At which pressure does AlInAs2 (P-4m2) have a density of 5.17 g/cm³, within 0.03 g/cm³? We answer this question with PBEsol calculations in Quantum ESPRESSO. Our runs are limited to the settings 0, 2, 4, 6 and 8 GPa.

At 8 GPa, our first run yields 5.28 g/cm³. The current value is too high, and pressure raises the density. The next setting is therefore 6 GPa. It returns 5.17 g/cm³. The result falls within the tolerance, so no further run is needed.